Selecting from crystals of space group Cm by density

Our task is to find, among 15 crystals of space group Cm, a crystal with a density of 11.0 g/cm³, within 0.3 g/cm³. Each candidate is calculated in turn with MACE-MPA-0, using MACE.

We already know the mean atomic mass of all the candidates, and it is given in the following table.

```
candidate   mean atomic mass (u)
Zr2Ta3NbN3                 95.58
AlGaIn4As6                 83.79
Cu4SeSO10                  32.83
MgZn2CuO4                  35.33
Ta5NbAs2P4                105.95
VW3MoC4N                   76.05
Ga3SbAsPN2                 58.10
Si3Ge6Sn                   63.87
AlIn2BSb4                  94.31
Sc3AlGaBN6                 27.20
AlGaS3                     38.58
CdSiGe2S5                  49.56
Al2Ga3InP6                 46.98
Lu2ScNbO7                  54.53
FeRuBi2O6                  67.09
```

Our choice is guided by earlier results for crystals of space group Cm, in which a higher mean atomic mass mostly went along with a higher density.

Our first choice is Cu4SeSO10, for which we obtain 4.2 g/cm³.

To raise the result, a candidate with a higher mean atomic mass is selected: AlGaIn4As6 (83.79 u), giving 5.0 g/cm³.

As the last result is too low, we pick Ta5NbAs2P4, whose mean atomic mass of 105.95 u is higher, and find 10.9 g/cm³.

That falls within the tolerance, so the search ends here with this crystal after three runs.